Finding the biaxial strain in the (110) plane that gives Ni2B (I4/mcm) the wanted mean nearest-neighbour distance

We look for the biaxial strain in the (110) plane at which Ni2B (I4/mcm) has a mean nearest-neighbour distance of 2.1282 Å, within 0.0007 Å, and run PET-OMat-S calculations in UPET 0.3.1 to find it. We can run the calculations only at -1, 0, +1 and +2 %.

We begin with -1 %, which gives 2.1191 Å. With the value too low, we turn to +1 %, because stretching a crystal usually moves its atoms apart. This run gives 2.1300 Å.

The target lies between the results at -1 % and +1 %, so we try 0 %, which lies between them. It gives 2.1282 Å. That is within the tolerance, so no further runs are needed.